**Search over strain along [111] under uniaxial stress for the Fermi velocity of AlNi (CsCl type)**

Goal: find the strain along [111] under uniaxial stress at which AlNi (CsCl type) has a Fermi velocity of 7.31 ×10⁵ m/s, within 0.01 ×10⁵ m/s. We use PBEsol calculations in VASP 6.6.1. The data set covers -1.5, 0, +1.5 and +3 % and no other settings.

First run: at 0 %, 7.41 ×10⁵ m/s. Too high. A single run gives no direction, so we try +3 %. The result is 7.31 ×10⁵ m/s. That is within the tolerance. In total the search took two runs.